Here the task is to tune the pressure until the mean nearest-neighbour distance of TaNb4Ru5 (P2/m) is 2.634 Å, within 0.001 Å. The runs are done with r2SCAN in VASP. In this exercise, calculations are limited to 0, 2.5, 5 and 7.5 GPa.

The calculation at 0 GPa comes out at 2.642 Å. We move to 2.5 GPa, since the value so far is too high and pressure usually brings the atoms closer together. This run gives 2.634 Å. That is close enough to the target of 2.634 Å, and we stop after two runs.